I wanted the strain along [001] under uniaxial stress at which HfTiO4 (Pc) has a volume per atom of 10.763 Å³, to within 0.008 Å³. To find it, I ran r2SCAN in VASP 6.6.1. The only settings available for runs are -1.5, -0.75, 0, +0.75 and +1.5 %.

First run: 0 %, result 10.678 Å³. The result so far is too low. Since stretching a crystal usually gives it more volume, I moved to +1.5 %, which gives 10.758 Å³. This meets the target of 10.763 Å³ within the tolerance, and I stopped after two runs.